Calculations with PBEsol, performed in VASP 6.6.1, are used to find the biaxial strain in the (001) plane at which HfSi2SnO8 (I-4m2) has a mean nearest-neighbour distance of 1.703 Å, allowing a deviation of 0.001 Å. Calculations are available only at the settings -1.5, -1, -0.5 and 0 %.

The first run, at 0 %, gives 1.713 Å. The value so far is too high. Since stretching a crystal usually moves its atoms apart, the next run used −0.5 %, which gave 1.710 Å.

The last two results, joined by a straight line, point to about −1.67 %. Since the nearest available setting is −1.5 %, the next run is made there. It gives 1.704 Å. This is close enough to the target of 1.703 Å, and the search stops.